A bulk modulus of 87 GPa, to within 5 GPa, is sought among 13 crystals that contain lead. Each candidate in turn is calculated with LDA in the unnamed plane-wave code. Previous calculations give the formation energy for each of the candidates. These values are set out in the table that follows.

| candidate | structure | formation energy (eV/atom) |
|---|---|---|
| GeSnPb2Se4 | P4/mmm | -0.385 |
| PbZrO3 | cubic perovskite | -2.715 |
| Ag2GePbO4 | P-3m1 | -0.790 |
| CsPbBr2Cl | P4/mmm | -1.551 |
| PbS | rock salt | -0.622 |
| HfSnPb2O6 | C2/m | -2.266 |
| HfTi2Pb3O9 | Cm | -2.684 |
| CaSn2PbO6 | P4/mmm | -2.027 |
| MoPb2 | P6_222 | 0.644 |
| TaPbS2 | P6_3/mmc | -1.041 |
| TiRuPb2O6 | P4/mmm | -1.949 |
| SrSn2PbO6 | P4/mmm | -2.090 |
| GePb3 | P2/m | 0.115 |

Earlier results for crystals that contain lead show that those with a higher formation energy mostly have a lower bulk modulus. This trend, which holds for crystals that contain lead, guides the choice of candidates.

The search starts with PbZrO3, which gives 182 GPa.

The value is too high. A crystal with a higher formation energy is taken next, TaPbS2 (-1.041 eV/atom), and gives 88 GPa.

This is the crystal sought, as its value is close enough to 87 GPa.